**Selection among crystals that contain gallium by formation energy**

Among 9 crystals that contain gallium we look for a crystal whose formation energy is -0.37 eV/atom to within 0.07 eV/atom. Each candidate is calculated separately with MACE-MPA-0, using MACE.

For each candidate, the table lists the volume per atom obtained in earlier calculations.

| candidate | volume per atom (Å³) |
|---|---|
| Ga5As2P3 (R3m) | 21.95 |
| AlGa4InP6 (R3) | 21.87 |
| Al3GaIn2N6 (Cm) | 12.40 |
| Y2Ga8Co (P4/mmm) | 18.29 |
| ThGa4Co (Cmcm) | 17.86 |
| AlGaBi2O6 (R3) | 12.10 |
| TiGa3O6 (R3) | 10.28 |
| Mn2GaCo4Sn (R-3m) | 12.66 |
| SrZrGa2Ag2 (Imm2) | 21.90 |

Earlier results for crystals that contain gallium show that those with a larger volume per atom mostly have a higher formation energy. This guides the choice of candidates. For SrZrGa2Ag2, chosen first, the result is -0.28 eV/atom. This is too high, so a crystal with a smaller volume per atom is taken next: AlGa4InP6, with 21.87 Å³. It gives -0.41 eV/atom. This matches the target of -0.37 eV/atom within the tolerance. The crystal sought has been found.